For VCrSe2 (C2/m), the biaxial strain in the (001) plane is to be found at which the density equals 6.017 g/cm³ within 0.010 g/cm³. To this end, a series of calculations is performed in VASP 6.6.1 with PBE. Runs were possible at -1, 0, +1 and +2 % only, and the discussion below is confined to these settings.

A first run is made at +2 %, yielding 5.875 g/cm³. At 0 %, the calculation gives 5.987 g/cm³. This setting was selected because the preceding value was too low and because stretching a crystal usually lowers its density. A straight line through the last two results reaches the target at about −0.5 %. The nearest available setting is −1 %, which gives 6.045 g/cm³. It follows that none of the available settings satisfies the criterion. The target of 6.017 g/cm³ lies between the values obtained at −1 % and 0 %, two neighbouring settings, but each deviates by more than the tolerance. The smaller deviation belongs to −1 %, at 6.045 g/cm³. By linear interpolation, the target would be reached at approximately −0.5 %.